# The strain along [110] under uniaxial stress that gives Cr2FeS4 (spinel) a chosen density

At which strain along [110] under uniaxial stress does the density of Cr2FeS4 (spinel) reach 3.95 g/cm³? A deviation of 0.01 g/cm³ is allowed. The runs use SevenNet-0 in SevenNet 0.13.0. The settings at which a calculation may be performed are restricted to -1.2, 0, +1.2 and +2.4 %.

Start at 0 %. The result is 4.05 g/cm³. So far the result was too high. It is known that stretching a crystal usually lowers its density. That pointed to +2.4 % as the next setting. The run gave 3.95 g/cm³. This result is within the tolerance. In total the search used two runs.